Which of 8 crystals of space group Pmm2 has a band gap of 3.5 eV, within 0.1 eV? Candidates were calculated one at a time using HSE06@PBE in GPAW 26.7.0. The crystal structures had been relaxed with LDA beforehand.

The mean atomic mass was known for each candidate in advance:

| candidate | mean atomic mass (u) |
|---|---|
| NaLaSn2O6 | 50 |
| Cs2CdPbBr6 | 106 |
| SrZr2PbO6 | 57 |
| Cs2MgPbBr6 | 98 |
| CaZr2PbO6 | 53 |
| BaZr2PbO6 | 62 |
| BaZrSnPbO6 | 65 |
| AlGaIn2As2P2 | 67 |

The choice was guided by earlier results for crystals of space group Pmm2, among which a higher mean atomic mass mostly went with a smaller band gap.

1. The search started with Cs2CdPbBr6, which gave 1.1 eV.
2. The value was below the target. AlGaIn2As2P2 followed, with a lower mean atomic mass of 67 u, and yielded 1.7 eV.
3. To bring the value up, a lower mean atomic mass was needed. NaLaSn2O6, at 50 u, was calculated and returned 3.6 eV.

This crystal fulfilled the target, 3.5 eV, and the search ended after three runs.